### Progress report: pressure and the volume per atom of MgCdCu2O4 (P4mm)

My target is a volume per atom of 12.6 Å³ for MgCdCu2O4 (P4mm), with a tolerance of 0.1 Å³. I vary the pressure and calculate each setting with r2SCAN+rVV10 in VASP 6.6.1. I have set up calculations at 0, 2.5, 5 and 7.5 GPa only. Settings between these values are not possible.

At 5 GPa I get 11.4 Å³. The value so far was too low. Since pressure lowers the volume per atom, I moved to 2.5 GPa, on the side this points to, and obtained 11.9 Å³. On a linear estimate through the last two runs, the target lies at about -1.0 GPa. I used 0 GPa, the nearest available, and obtained 12.7 Å³. That is close enough to the target of 12.6 Å³, and the search ends here.